The question is: what pressure brings the density of states near the Fermi level of La3Ag (P6_3/mmc) to 1.191 states/eV per atom, to within 0.005 states/eV per atom? The calculations use AM05 in SIESTA. The structures used here are not relaxed with the same method. They were relaxed earlier with PBEsol. For this question, the set of allowed settings is fixed: 0, 1, 2 and 3 GPa.

The first run, at 0 GPa, gives 1.263 states/eV per atom. The result of the first run, made at the edge of the range of settings, was above the target. This leaves settings on one side only. Of these, 2 GPa is run next, with the result 1.193 states/eV per atom. The value is close enough to the target of 1.191 states/eV per atom, so no further run is needed.